Search over biaxial strain in the (001) plane for a chosen electron mean free path at 300 K of TiSi2 (Fddd)

The question is which biaxial strain in the (001) plane brings the electron mean free path at 300 K of TiSi2 (Fddd) to 13.0 nm, within 0.1 nm. Each run uses PBEsol in the unnamed plane-wave code. Available settings for runs: -2, -1, 0, +1 and +2 %, and none in between.

The search starts at 0 % and gets 12.4 nm. One run cannot tell which way raises the value. A run at +1 % gives 11.8 nm.

On a straight line through the last two points, the target lies at about -1.0 %. A run at the nearest setting, -1 %, gives 13.0 nm. This is within tolerance of the target, 13.0 nm, and the search ends after three runs.